Using PBEsol in Quantum ESPRESSO 7.5, we search for the biaxial strain in the (110) plane that gives Sr2HfTiO6 (I4/m) a volume per atom of 12.99 Å³, within 0.03 Å³. At settings other than 0, +1, +2 and +3 %, no runs could be done.

The search begins at 0 %, and the result there is 12.62 Å³. Up to this point the value was too low. It is known that stretching a crystal usually gives it more volume, so the search moved to +1 % and obtained 12.81 Å³. From a straight line through the last two runs, the target should be reached near +1.9 %. The run at +2 %, the nearest available setting, gives 12.99 Å³. The difference from the target is within the tolerance, and the search was complete after three runs.